The uniaxial stress of MoTe2 (P2_1/m) as a function of strain along [010] under uniaxial stress

At which strain along [010] under uniaxial stress does the uniaxial stress of MoTe2 (P2_1/m) reach 0.950 GPa, within 0.080 GPa? This is answered by calculations with r2SCAN+D3(BJ) in VASP. The setting can take only the values -1, -0.5, +0.5 and +1 %, and each run uses one of these.

The search starts at +0.5 %. The result there is 0.425 GPa.

So far the value is too low. It is known that more stretching needs more tensile stress. The search therefore moves to +1 %, with the result 0.919 GPa.

The result lies within the tolerance of the target value, and the search stops after two runs.